## HfSnO4 (Cmmm): solving for the strain along [010] under uniaxial stress that yields a given minimum direct gap

This search looks for the strain along [010] under uniaxial stress that brings the minimum direct gap of HfSnO4 (Cmmm) to 2.29 eV within 0.01 eV, using GPAW 26.7.0 with PBEsol. Only the following settings are available for runs: -2, -1, 0, +1 and +2 %.

Our first setting is 0 %, which gives 2.32 eV.

That is too high, and one run does not tell us which way to go, so we try +1 % next. It gives 2.29 eV.

That is close enough to 2.29 eV, and the search ends after two runs.